Selection of a crystal with a given effective hole mass from crystals of space group P3m1

Among 8 crystals of space group P3m1, one with an effective hole mass of 0.60 mₑ ± 0.03 mₑ is to be found. PBE calculations in CP2K are made for one candidate at a time. The calculations were done on structures that had previously been relaxed with LDA.

From earlier calculations, the following values of band gap are available for the candidates:

```json
[
  {"candidate": "YGaBiN3", "band gap (eV)": 0.56},
  {"candidate": "AlGaIn4N6", "band gap (eV)": 0.40},
  {"candidate": "YScGaN3", "band gap (eV)": 0.76},
  {"candidate": "Si5SnC6", "band gap (eV)": 0.74},
  {"candidate": "YAlGaN3", "band gap (eV)": 0.96},
  {"candidate": "LaLuO3", "band gap (eV)": 4.16},
  {"candidate": "LaScO3", "band gap (eV)": 3.63},
  {"candidate": "Al4GaInN6", "band gap (eV)": 1.63}
]
```

Earlier results for crystals of space group P3m1 show that those with a larger band gap mostly have a larger effective hole mass. This was used to guide the choice of candidates.

LaLuO3 is calculated first, and its effective hole mass comes out as 1.14 mₑ. With the result above the target, LaScO3 is calculated next, as its band gap of 3.63 eV is smaller. This yields 1.98 mₑ. With LaScO3, the result moved away from the target instead of toward it. The band gap is evidently not all that counts, and further candidates are tried. Since the value is too high, a smaller band gap is looked for. AlGaIn4N6 (0.40 eV) is chosen and gives 0.18 mₑ. Fitting a straight line to the last two results gives a band gap of about 1.15 eV. So YAlGaN3 is next, at 0.96 eV. Its result is 0.57 mₑ. This crystal matches the target of 0.60 mₑ within the tolerance and is taken as the result of the search.